Finding the biaxial strain in the (110) plane that gives Al2Ga3InN6 (P-4m2) a target density

Which biaxial strain in the (110) plane brings the density of Al2Ga3InN6 (P-4m2) to 5.441 g/cm³, within 0.006 g/cm³? The answer is sought with PBE in the unnamed plane-wave code. Calculations are available only at the following settings: -2.25, -1.5, -0.75 and 0 %.

A first calculation at 0 % yields 5.320 g/cm³. The value so far is too low. Since stretching a crystal usually lowers its density, the next run moves to −0.75 %, which gives 5.358 g/cm³. Drawing a straight line through the last two results puts the target near −2.39 %. At the nearest setting, −2.25 %, the result is 5.442 g/cm³. This lies within the tolerance of the target, so the search ends after three runs.